## Setting the volume per atom of Ti2ZnNiO6 (R3) by variation of strain along [1-100] under uniaxial stress

The aim is to find the strain along [1-100] under uniaxial stress that brings the volume per atom of Ti2ZnNiO6 (R3) to 10.29 Å³, within a tolerance of 0.01 Å³. The calculations are carried out with rigid-ion Morse in LAMMPS 22 Jul 2025. No settings other than -3, -2, -1 and 0 % could be computed in this series.

The initial run at 0 % returned 10.37 Å³. Since the value so far is too high and stretching a crystal usually gives it more volume, the search continued with -2 %. This run gave 10.29 Å³. This result falls within the accepted tolerance around the target of 10.29 Å³. No further setting was tested.